PBE+D3 calculations in Quantum ESPRESSO, one candidate at a time, are used to find which of 12 crystals that contain aluminium has a band gap of 1.06 eV to within 0.20 eV. The crystal structures had been relaxed with PBE before these calculations.

Each candidate's mean atomic mass is known in advance, as follows:

| candidate | mean atomic mass (u) |
|---|---|
| AlB2P3 (P3m1) | 23.6 |
| AlGaInAs3 (Imm2) | 72.7 |
| Al5GaSb3As2P (Pm) | 62.6 |
| AlN (wurtzite) | 20.5 |
| AlGaInP3 (Imm2) | 50.7 |
| Al2GaN3 (Pm) | 27.6 |
| RbKAl2Ge2O8 (P3) | 32.3 |
| Ga3AlAs4 (R3m) | 67.0 |
| Al3Sb2As (Imm2) | 66.6 |
| Al2O3 (R-3) | 20.4 |
| AlGaInSb3 (Imm2) | 96.1 |
| SrZnAlSi2 (P3m1) | 47.2 |

Earlier results for crystals that contain aluminium show that those with a higher mean atomic mass mostly have a smaller band gap. This guides the choice of the next candidate.

1. The first candidate is AlGaInSb3. Its band gap comes out as 0.00 eV.
2. The result is too low. Moving to a lower mean atomic mass, AlGaInAs3 at 72.7 u gives 0.26 eV.
3. Too low, so a crystal with a lower mean atomic mass is next: Al3Sb2As (mean atomic mass 66.6 u). It gives 1.00 eV.

This crystal is the one that was looked for, and the search ends.